# The minimum direct gap of SiS2 (CdI2 type) as a function of pressure

At which pressure does the minimum direct gap of SiS2 (CdI2 type) reach 1.96 eV, within 0.01 eV? We answered this with calculations using rev-vdW-DF2 in Quantum ESPRESSO. Calculations are available only at 0, 2, 4 and 8 GPa, so the answer is limited to these settings.

At 8 GPa, the starting point, the result is 2.02 eV. With the first run at an extreme setting giving too high a value, there was only one way to go, and 4 GPa was run next, giving 1.99 eV. By a linear estimate from the last two results the target lies near 0.0 GPa, so the next run was at 0 GPa, the closest available, giving 1.94 eV. The last two runs, joined by a straight line, suggest roughly 1.6 GPa, and the nearest setting we could use, 2 GPa, yields 1.96 eV. The target, 1.96 eV, is thus reached within the tolerance after four runs, and the search ends.